Finding a crystal with a given electron affinity among films with (11-20) faces

Calculations with HSE06@PBE (GPAW) were run on one candidate after the other to find which of 13 films with (11-20) faces has an electron affinity of 0.72 eV, with a tolerance of 0.09 eV. The geometries used here come from an earlier relaxation with PBE. Each candidate's band gap has been obtained in earlier calculations. The values are summarised in the following table.

| candidate | crystal structure | film | band gap (eV) |
|---|---|---|---|
| CaIF(11-20) | P6_3/mmc | 11.0 Å | 4.7 |
| LiNbS2(11-20) | P6_3/mmc | 8.4 Å | 0.5 |
| ZnCdTe2(11-20) | P3m1 | 6.7 Å | 2.6 |
| Al2CS(11-20) | R3m | 10.4 Å | 1.8 |
| AlGaO3(11-20) | R3c | 4.9 Å | 3.5 |
| BaSr2MgO4(11-20) | – | 8 Å, Mg at the surface | 3.0 |
| Al2O3(11-20) | R3m | 7.6 Å | 4.9 |
| Al2Ga2BiSbP2(11-20) | – | 8 Å, Bi at the surface | 1.6 |
| BaCaF4(11-20) | R-3m | 8.4 Å | 7.5 |
| Al5B5As2N8(11-20) | – | 7 Å, As at the surface | 2.4 |
| Ca2Zn2SeS3(11-20) | P3m1 | 4.2 Å | 3.7 |
| BeTe(11-20) | wurtzite | 16.0 Å | 2.9 |
| LiCl(11-20) | wurtzite | 13.7 Å | 7.1 |

Earlier results for films with (11-20) faces show that those with a larger band gap mostly have a smaller electron affinity. This trend guided the choice of candidates.

For BaSr2MgO4(11-20), the first candidate, the result is 1.93 eV.

The value lies above the target. The search therefore moves to Al2O3(11-20), whose band gap of 4.9 eV is larger, and obtains 3.18 eV.

With Al2O3(11-20), the result departs from the target instead of approaching it, so the band gap cannot be the only factor. As the value is above the target, BaCaF4(11-20) is chosen next for its larger band gap of 7.5 eV, and it gives 0.78 eV.

Hence this crystal is the one being looked for, and no further candidates need to be examined.